Ba2HfRuO6 (P4/mmm): the biaxial strain in the (001) plane is sought at which the density of states near the Fermi level equals 0.240 states/eV per atom within 0.004 states/eV per atom. Runs use r2SCAN in VASP 6.6.1. The available settings are limited to -1.6, -0.8, 0, +0.8 and +1.6 %.

At 0 % the result is 0.202 states/eV per atom. This is below the target. To find which way to go, a second run follows at +1.6 %. It gives 0.239 states/eV per atom. The result lies within tolerance. Total: two runs.